Target: a strain normal to the plane of −0.20 % for BN (P6_3/mmc), with a tolerance of 0.03 %. The setting to vary is the biaxial strain in the (0001) plane, and the calculations use LDA in ABINIT. The settings available for the runs are -2.4, -1.2, +1.2 and +2.4 %, and no others.

The first run, at +1.2 %, gives 0.16 %.

That is too high. One run does not show which way to go, so a second run follows at −1.2 %. It gives −0.18 %. That result is close enough to the target of −0.20 %, and we stop after two runs.